## Searching crystals of space group C2 for a target transverse speed of sound

Which of 8 crystals of space group C2 has a transverse speed of sound of 3.0 km/s, within 0.1 km/s? The transverse speed of sound is calculated with SevenNet-0 in SevenNet, one candidate at a time. For each candidate, the volume per atom is already known from earlier calculations and is given below.

| candidate | volume per atom (Å³) |
|---|---|
| Si3Sn3N8 | 12.5 |
| ZrHf5C2 | 18.9 |
| LaLuSi2O7 | 13.7 |
| CoRu4Mo3 | 14.5 |
| AlGa2Ag3Se6 | 25.7 |
| Y2Sc4AlIn3N10 | 12.3 |
| AlGa3Cd2S8 | 23.6 |
| Y2TaNbO8 | 12.7 |

Since earlier results for crystals of space group C2 show that those with a larger volume per atom mostly have a lower transverse speed of sound, the volume per atom of each candidate offered a guide to where its transverse speed of sound would lie.

Starting with ZrHf5C2, the calculation gives 1.6 km/s. This is below the target, and Y2Sc4AlIn3N10 is chosen next for its smaller volume per atom of 12.3 Å³. It yields 3.7 km/s. The last two results, joined by a straight line, point to a volume per atom of about 14.5 Å³. Running CoRu4Mo3 (14.5 Å³), the nearest remaining, gives 2.2 km/s. A straight line through the last two results puts the target at a volume per atom of about 13.3 Å³. Of the candidates left, LaLuSi2O7 comes nearest (13.7 Å³), and it gives 3.1 km/s. This matches the target of 3.0 km/s, so the search stops with this crystal.